Matching a prescribed band gap within a set of crystals of space group Amm2

Which of 11 crystals of space group Amm2 has a band gap of 2.9 eV, within 0.1 eV, is settled here by calculating the candidates one after another with PBE in the unnamed code. Listed in the following table is the mean nearest-neighbour distance of each candidate, as obtained in earlier calculations.

| candidate | mean nearest-neighbour distance (Å) |
|---|---|
| BaSrZr2O6 | 2.228 |
| Al4NiCuPt2 | 2.575 |
| Ga4Ag3 | 2.782 |
| TaNb2AsO10 | 1.819 |
| SnH5CI3N2 | 1.713 |
| In4Ag3 | 2.968 |
| Ba4ZrHfTi2O12 | 2.149 |
| ScNbPb2O6 | 2.042 |
| Ni3PtSi2Ge2 | 2.418 |
| ZrHf3O8 | 2.071 |
| Al4Ag3 | 2.725 |

Within crystals of space group Amm2, earlier results show that the band gap is mostly smaller where the mean nearest-neighbour distance is larger. This tendency guides the selection. For Ba4ZrHfTi2O12, the first candidate, the band gap comes out as 2.4 eV. Too low a result points to a smaller mean nearest-neighbour distance, and ScNbPb2O6, at 2.042 Å, is calculated next, yielding 2.9 eV. Here the tolerance is met, and this crystal is the one that was looked for.